### Search among crystals of four elements for a target minimum direct gap

Calculations with PBE in SIESTA were run on 12 crystals of four elements, one at a time, to find one whose minimum direct gap reached 2.189 eV within 0.100 eV.

Known from previous calculations, the volume per atom of the candidates was as follows.

```
candidate    structure  volume per atom (Å³)
YSc2In2N5         Imm2                12.908
MgCdW2O8            P2                12.282
CaSc2CO2        I4/mmm                15.246
KLiTa2O6          Cmmm                12.670
Cs2KInI6         Fm-3m                48.163
Zn6TeSeS4         P3m1                22.047
TaNbV2O10           Pm                13.308
Al2GaIn2Sb5         C2                32.840
KScZr2O6        P4/mmm                13.773
Mg2ZnSe2S        I-4m2                25.051
ZrHf2SiO8           P2                12.935
AlCdSbS4           I-4                25.863
```

Earlier results for crystals of four elements showed that those with a larger volume per atom mostly had a smaller minimum direct gap. This guided the choice of candidates.

First candidate: CaSc2CO2. Its minimum direct gap came out as 0.645 eV. To bring the value up toward the target, a smaller volume per atom was tried: MgCdW2O8, at 12.282 Å³, which gave 3.045 eV. From a straight line through the last two points, the target lay at a volume per atom of about 13.339 Å³. TaNbV2O10, at 13.308 Å³, was the closest match left, and it gave 1.762 eV. Below target, so the search went to KLiTa2O6, whose volume per atom of 12.670 Å³ is smaller. Result: 2.175 eV. The value fell within the tolerance, so the search ended with this crystal.